### A target electron affinity sought across films with (001) faces

This entry documents a search among 13 films with (001) faces for an electron affinity of 1.5 eV (tolerance 0.2 eV), evaluating candidates individually with WC in SIESTA 5.4.2. Before the present calculations, each structure was relaxed with PBEsol. Each candidate's band gap has already been calculated. The values are given in the table below.

```
candidate       crystal structure                              film  band gap (eV)
HfTiO4(001)                  P2/c                            10.1 Å            2.2
HfGeO4(001)                  P2/c                             9.9 Å            2.5
ZnSiO3(001)                  C2/m                            22.1 Å            2.8
Sr2TiO4(001)               I4/mmm                             6.3 Å            1.8
Zr3Se2O4(001)                   –            8 Å, Se at the surface            0.8
BaLa2HfO6(001)             P2_1/c                            13.1 Å            3.2
MgTaNbO6(001)             P-42_1m                             9.2 Å            1.8
CsSrBr3(001)                 Pnma                             8.1 Å            4.6
ZrHfO4(001)                  P2_1                            10.4 Å            3.4
SrWO4(001)                 I4_1/a                            11.8 Å            4.3
LaScO3(001)                  Pnma                            11.3 Å            3.6
SiGeN2O(001)                 P2_1                             4.8 Å            2.6
SiGe2F(001)                     –  10 Å, H-capped, F at the surface            0.6
```

In earlier results for films with (001) faces, the electron affinity was mostly smaller when the band gap was larger. This tendency is used to select among the candidates.

The search starts with HfTiO4(001), which gives 3.7 eV.

To bring the result down, a crystal with a larger band gap is chosen, namely LaScO3(001) at 3.6 eV, and it yields 1.8 eV.

As the result exceeds the target, the next candidate should have a larger band gap. SrWO4(001), with 4.3 eV, yields 2.6 eV.

Contrary to the tendency assumed, SrWO4(001) gives a result further from the target. Other factors besides the band gap evidently play a part. As the result exceeds the target, the next candidate should have a larger band gap. CsSrBr3(001), with 4.6 eV, yields 1.5 eV.

As the result falls within the tolerance, this crystal is the one the search was for.